This section identifies a crystal among 9 crystals of space group P6_3/mmc whose Young's modulus equals 417.99 GPa within 20.00 GPa. Each candidate is calculated in turn with PET-OMAD-S in UPET.

Earlier calculations provide the mean nearest-neighbour distance of each candidate, listed in the following table.

| candidate | mean nearest-neighbour distance (Å) |
|---|---|
| LiMg2Pt | 2.650 |
| LiNbO2 | 2.109 |
| Pb2Bi | 3.276 |
| KHgAs | 2.943 |
| KNbO2 | 2.257 |
| OsB2 | 1.970 |
| WN2 | 1.624 |
| NaNbO2 | 2.187 |
| AlW2N | 2.314 |

The choice of candidates follows a trend seen in earlier results for crystals of space group P6_3/mmc. In these, a larger mean nearest-neighbour distance usually comes with a lower Young's modulus.

For NaNbO2, the first candidate, the calculation gives 230.09 GPa. The value falls short of the target. We therefore choose WN2, whose mean nearest-neighbour distance is smaller at 1.624 Å, and obtain 540.05 GPa. A straight line through the last two results puts the target at a mean nearest-neighbour distance of about 1.846 Å. Of the remaining candidates, OsB2 comes closest (1.970 Å) and gives 431.29 GPa. With this result inside the tolerance, the search identifies this crystal and concludes after three runs.